Which biaxial strain in the (0001) plane gives Al4Se3S (P3m1) the wanted band gap

The question is at which biaxial strain in the (0001) plane the band gap of Al4Se3S (P3m1) reaches 1.94 eV, within 0.01 eV. I answered it with HSE06@PBE calculations in GPAW 26.7.0. These values rest on structures relaxed with PBE+D3(BJ). The setup allows runs at -0.8, 0, +0.8 and +1.6 % and at no other settings.

Starting at +0.8 % gives 1.89 eV.
The value lies below the target. To learn which way to go, a second run was made at -0.8 %, giving 2.00 eV.
Drawing a straight line through the last two results puts the target near +0.07 %. I ran the nearest setting, 0 %, and got 1.95 eV.
This lies within the tolerance of the target, which ends the search.